Memo: pressure needed to reach a target volume per atom for CsK2Sb (Heusler)

Question: at which pressure does the volume per atom of CsK2Sb (Heusler) reach 35.87 Å³, within 0.40 Å³? Calculations with PBEsol in ABINIT 10.8.3 are used to answer it. Only the following settings can be checked: 0, 1.5, 3, 4.5 and 6 GPa.

A first calculation at 0 GPa returns 38.92 Å³. Current result: too high. It is known that pressure lowers the volume per atom. That points to 3 GPa, which gives 33.46 Å³.

From the last two points, a linear estimate places the target at about 1.7 GPa. The run at 1.5 GPa, the closest setting, returns 35.67 Å³. That is within tolerance of the target, so the search stops here.